## Search over biaxial strain in the (0001) plane for a target in-plane stress in GaAlN2 (P3m1)

This section describes a search for the biaxial strain in the (0001) plane that brings the in-plane stress of GaAlN2 (P3m1) to −10.45 GPa, within a tolerance of 1.00 GPa. All runs used RPBE in VASP 6.6.1. The setting can take only the values -2.4, -1.2, +1.2 and +2.4 %, and no other values were available for the calculations.

Starting at +1.2 %, we obtain 4.71 GPa. At this point the value is too high. It is known that more stretching needs more tensile stress. Following this, we chose −1.2 %, which gives −5.20 GPa.

Fitting a straight line to the last two points gives an estimate of about −2.5 %. The next run is at the nearest available setting, −2.4 %, and gives −10.87 GPa. With this, the target of −10.45 GPa is met within the tolerance, and the search is finished after three runs.